The aim is to find, among 14 crystals that contain germanium, one with a volume per atom of 24.68 Å³ within 0.60 Å³. Candidates are calculated one by one using r2SCAN in VASP. The table below gives the known mean atomic mass of every candidate.

| candidate | mean atomic mass (u) |
|---|---|
| Pd8SiGe3 (Pmm2) | 91 |
| NaAg3Ge2S6 (P1) | 57 |
| Ti3MoSi2Ge2 (Pmm2) | 55 |
| ZrTi2GeO8 (Cmmm) | 32 |
| GeAs (rock salt) | 74 |
| RhGe (wurtzite) | 88 |
| GeSnTe2 (C2/m) | 112 |
| Ti4Si3Ge (Fmmm) | 44 |
| Si13Ge (Cm) | 31 |
| GePb3S4 (P4/mmm) | 103 |
| CoPdGe2 (P2_1/c) | 78 |
| TiNbSiGe (Cmm2) | 60 |
| HfNbSiGe (P2_1/m) | 93 |
| ZnGe3O7 (C2) | 36 |

The choice of candidate is guided by earlier results for crystals that contain germanium: in these, the mean atomic mass and volume per atom mostly rise together, so a higher mean atomic mass points to a larger volume per atom.

We begin with HfNbSiGe, which gives 16.71 Å³. As the value falls short of the target, a crystal with a higher mean atomic mass is chosen next. This is GeSnTe2, at 112 u, and the result is 29.65 Å³. A linear estimate from the last two results suggests a mean atomic mass of roughly 105 u. The nearest remaining candidate is GePb3S4, at 103 u, which yields 25.01 Å³. This is the crystal the search was looking for, so it ends here.